### Thickness of a film with (11-20) faces as a control parameter for the ionisation energy of AlInAs2 (P3m1)

Aim of this experiment: find the thickness of a film with (11-20) faces that brings the ionisation energy of AlInAs2 (P3m1) to 5.476 eV (tolerance 0.010 eV). Method: MS2, as implemented in VASP. The calculations used structures that had first been relaxed with r2SCAN. Each run must use one of the settings 4.1, 6.2, 8.3 and 10.4 Å. Other settings are not available.

Run 1 is made at 8.3 Å. Result: 5.444 eV. The result lies below the target. Since one run gives no direction, we probe at 4.1 Å and get 5.683 eV. The runs at 4.1 Å and 8.3 Å lie on either side of the target. A run at 6.2 Å, between them, gives 5.469 eV. That is close enough to the target, and no further run is needed.